Calculations with PBEsol in VASP 6.6.1 are made one candidate at a time, to find which of 10 crystals of space group P-6m2 has a formation energy of -0.67 eV/atom, within 0.05 eV/atom.

The table below lists the mean atomic mass of each candidate, known beforehand.

```
candidate   mean atomic mass (u)
InAu9Sn2                  177.08
Ca2SbBr                    70.45
Al3Pt                      69.01
Sc2CoGeN4                  34.69
Cr4MoN5                    37.40
KSrGeO3F                   38.05
In2BiSb3                  133.98
CrMoP2                     52.47
Zr3Hf2In                  124.25
La2GaInNi8                 77.66
```

Among crystals of space group P-6m2, a higher mean atomic mass has mostly gone together with a higher formation energy in earlier results, and that pattern guides the search.

To begin, KSrGeO3F is calculated. Its formation energy is -2.22 eV/atom.

Below the target, then. Next in line is In2BiSb3, chosen for its higher mean atomic mass of 133.98 u, and it gives 0.06 eV/atom.

Since the value is above the target, La2GaInNi8 follows, its mean atomic mass of 77.66 u being lower. It returns -0.33 eV/atom.

Too high, then. Next is CrMoP2, whose mean atomic mass of 52.47 u is lower, and it yields -0.64 eV/atom.

That matches the target of -0.67 eV/atom, so this crystal is the one sought.